Matching a target maximum zone-centre phonon frequency without LO shift among crystals of space group I-42d

The question is which of 13 crystals of space group I-42d has a maximum zone-centre phonon frequency without LO shift of 292 cm⁻¹, within 8 cm⁻¹. To answer it, the maximum zone-centre phonon frequency without LO shift is calculated with PET-OMat-S in UPET, one candidate after the other. Below, the volume per atom of each candidate is given as found in earlier calculations.

\begin{tabular}{lr}
\hline
candidate & volume per atom (Å³) \\
\hline
MgHgS2 & 24.90 \\
InAuS2 & 24.86 \\
Hg2SeS & 28.85 \\
AlGaBi2 & 33.79 \\
CdGeAs2 & 26.42 \\
CdSiAs2 & 24.82 \\
LiAlS2 & 20.10 \\
MgHgTe2 & 35.63 \\
MgHfAs2 & 27.98 \\
AlAuTe2 & 30.89 \\
KMnO2 & 15.92 \\
CdSnAs2 & 29.60 \\
ZnGeAs2 & 23.55 \\
\hline
\end{tabular}

Within crystals of space group I-42d, those with a larger volume per atom have mostly shown a lower maximum zone-centre phonon frequency without LO shift in earlier results, and this guides the search. For CdSiAs2, the first candidate, the calculated maximum zone-centre phonon frequency without LO shift is 368 cm⁻¹. To bring the value down, the search moves to a larger volume per atom. With 29.60 Å³, CdSnAs2 is chosen, and it gives 211 cm⁻¹. A linear estimate from the last two results places the target near a volume per atom of 27.13 Å³. The closest remaining candidate is CdGeAs2 (26.42 Å³), which yields 246 cm⁻¹. Since the value is too low, we turn to InAuS2, with a smaller volume per atom of 24.86 Å³. The result is 290 cm⁻¹. The result is close enough to 292 cm⁻¹, so this crystal is the one the search was looking for.